Finding a crystal with a chosen surface energy among films with (11-20) faces

To find which of 10 films with (11-20) faces has a surface energy of 0.8 J/m² within 0.1 J/m², I calculated the surface energy for one candidate at a time with PBE in VASP 6.6.1. Here are the mean nearest-neighbour distances of the candidates, taken from calculations done before:

| candidate | crystal structure | film | mean nearest-neighbour distance (Å) |
|---|---|---|---|
| HfAl2CdO6(11-20) | P-3m1 | 5.1 Å | 1.8647 |
| TiNbCN(11-20) | R3m | 6.2 Å | 2.0510 |
| InAlN2(11-20) | P3m1 | 6.7 Å | 1.9148 |
| Ga2AsN(11-20) | R3m | 3.6 Å | 2.0121 |
| RbLaCl4(11-20) | R-3m | 5.1 Å | 2.8466 |
| B3SbP2(11-20) | P3m1 | 5.1 Å | 1.9743 |
| MnZnTeO(11-20) | P3m1 | 5.9 Å | 2.1174 |
| SnPbTeS(11-20) | R3m | 4.4 Å | 2.7605 |
| AlGa2AsP2(11-20) | P3m1 | 7.9 Å | 2.3738 |
| GaAlN2(11-20) | R-3m | 7.4 Å | 1.9938 |

Looking at earlier results for films with (11-20) faces, the ones with a larger mean nearest-neighbour distance mostly show a lower surface energy, so the mean nearest-neighbour distance serves as a guide in the choice.

First up is SnPbTeS(11-20), with a surface energy of 0.1 J/m². We are below the target, so I chose AlGa2AsP2(11-20), which has a smaller mean nearest-neighbour distance (2.3738 Å). The calculation gives 0.7 J/m². So this crystal is the one, found after two runs.